Search over pressure for BN (P6_3/mmc). Goal: minimum direct gap 5.841 eV ± 0.010 eV. Each run uses HSE06 in Quantum ESPRESSO 7.5. Before these calculations, all structures had been relaxed with r2SCAN+rVV10. The available settings are limited to 0, 2, 4 and 8 GPa.

The first run, at 0 GPa, gives 5.966 eV. Run one sat at the edge of the available settings and came out too high. With one side left to search, 4 GPa is next. Result: 5.779 eV. From a straight line through the two latest results, the target is expected near 2.7 GPa. At 2 GPa, the nearest setting available, the result is 5.847 eV. This meets the target of 5.841 eV within tolerance, so no further runs are needed.

The following table lists each of the runs above in the order in which they were carried out.

\begin{tabular}{lr}
\hline
pressure (GPa) & minimum direct gap (eV) \\
\hline
0 & 5.966 \\
4 & 5.779 \\
2 & 5.847 \\
\hline
\end{tabular}